A target density for AlGa6N7 (C2/m) and the biaxial strain in the (100) plane that yields it

This search concerns AlGa6N7 (C2/m). We want its density to come to 6.676 g/cm³, within 0.006 g/cm³, by choosing the biaxial strain in the (100) plane. Each setting is calculated with PBE in the unnamed code. The calculations can be done only at -0.5, 0, +0.5 and +1 %.

We start at 0 %. The result is 6.755 g/cm³.

Our value is too high. It is known that stretching a crystal usually lowers its density. This points to +0.5 % as the next setting. With +0.5 %, the value is 6.716 g/cm³.

A linear estimate from the last two runs points to about +1.01 %. We take the nearest setting, +1 %. The result is 6.677 g/cm³.

The tolerance is met. The search took three runs in total.